Finding the strain along [0001] under uniaxial stress that gives TiSi6C7 (R3m) a target effective electron mass

Our aim is an effective electron mass of 1.77 mₑ for TiSi6C7 (R3m), within 0.01 mₑ. The setting to vary is the strain along [0001] under uniaxial stress, and each run is a GFN1-xTB calculation in tblite. Runs can be done at -1.5, -0.75, 0, +0.75 and +1.5 %, but not at any setting in between or beyond.

The search begins at 0 %, with a result of 1.67 mₑ. That is too low, and one run does not show which way to go, so a second run is made at -0.75 %. It gives 1.63 mₑ.

A linear estimate from the last two runs points to about +1.88 %. We use +1.5 %, the nearest setting we can run, and obtain 1.77 mₑ. That is close enough to the target of 1.77 mₑ, so the search ends after three runs.